Which of the crystals that contain gallium meets a target minimum direct gap

To find a minimum direct gap of 5.9 eV, within 0.1 eV, among 11 crystals that contain gallium, we evaluate the candidates one at a time with PBEsol in VASP. The following table reports the formation energy of each candidate as known from earlier calculations.

| candidate | structure | formation energy (eV/atom) |
|---|---|---|
| Sc2GaInS6 | Cm | -1.224 |
| Al5GaAs6 | P31m | -0.408 |
| NaGaHg2Se3S | Cm | -0.512 |
| Al3Ga2Sb4As | Imm2 | -0.158 |
| Ga3In3Sb2P4 | Cm | -0.177 |
| Al2Ga2AsP3 | R3m | -0.456 |
| Al3Ga2SbAs4 | I-4m2 | -0.297 |
| ScGaIn4N6 | Cm | -0.400 |
| AlGa3P4 | I-42m | -0.445 |
| ScGaO3 | R3 | -2.696 |
| K3GaF6 | Fm-3m | -2.801 |

For crystals that contain gallium, earlier results link a higher formation energy to a smaller minimum direct gap in most cases, and the search relies on this link.

First in line is Al5GaAs6, with a calculated minimum direct gap of 1.4 eV. The value lies below the target, and K3GaF6, with a lower formation energy of -2.801 eV/atom, comes next. The calculation yields 5.9 eV. This crystal fits the target of 5.9 eV, and the search concludes after two runs in total.